## A crystal with a chosen mean nearest-neighbour distance among crystals of space group P31m that contain sulfur

Task: among 11 crystals of space group P31m that contain sulfur, find one with a mean nearest-neighbour distance of 2.64 Å, within 0.01 Å. Method: PET-OMat-S+D3(BJ). Program: UPET 0.3.1. One candidate per run. Known mean atomic mass of the candidates:

| candidate | mean atomic mass (u) |
|---|---|
| Mg2Zn3SnSe3S3 | 58 |
| ZnBe5Cd3Hg3S12 | 60 |
| Pt3Se5S | 112 |
| Cd6Te2SeS3 | 92 |
| ZnCd5S6 | 68 |
| Hf3SeS5 | 86 |
| Zn6TeS5 | 57 |
| MgCd6Hg5Te6S6 | 111 |
| Hg6TeS5 | 124 |
| Cs4Au6S5 | 125 |
| Cd6TeS5 | 80 |

Earlier data on crystals of space group P31m that contain sulfur: mean atomic mass and mean nearest-neighbour distance mostly rise together. So a higher mean atomic mass points to a larger mean nearest-neighbour distance. This guides the selection.

Pt3Se5S is calculated first. The mean nearest-neighbour distance is 2.47 Å. The last result is too low, so the search moves to a higher mean atomic mass. Cs4Au6S5 (125 u) gives 2.64 Å. It meets the target of 2.64 Å within the tolerance. The search stops after two runs.